Among 13 crystals that contain manganese, we calculate the net spin moment per atom of one candidate at a time with r2SCAN+rVV10 in VASP, looking for one within 0.07 μB of 2.03 μB. These calculations start from structures that had already been relaxed with another method, PBEsol.

We can start from earlier results, which give the following values of density of states near the Fermi level for the candidates.

| candidate | structure | DOS within 0.2 eV of the Fermi level (states/eV per atom) |
|---|---|---|
| MnFe4 | Fmmm | 0.6 |
| MnNi3 | Cu3Au type | 0.5 |
| Mn4AlPd2Bi | Cm | 0.6 |
| Mn5Co3 | Im-3m | 0.8 |
| MnFe2NiGe2 | P3m1 | 0.5 |
| Mn3Pd | Cu3Au type | 1.2 |
| MnAgPtSn | F-43m | 0.3 |
| MnMoAsP | P3m1 | 0.5 |
| MnFeCo3Ni3 | P-4m2 | 0.7 |
| TaMnSi | P-62m | 0.8 |
| NdMnO3 | cubic perovskite | 1.4 |
| MnBe2Co | Heusler | 0.4 |
| K2LiMnF6 | Fm-3m | 0.4 |

Previous results give us a rule of thumb for crystals that contain manganese. When their density of states near the Fermi level is higher, their net spin moment per atom is mostly larger too, and this guides the choice. We start with Mn5Co3, which comes out at 2.52 μB. That is too high, so the next pick has a lower density of states near the Fermi level: MnFe4, at 0.6 states/eV per atom. It gives 2.03 μB. This crystal fits the target of 2.03 μB, and the search ends here.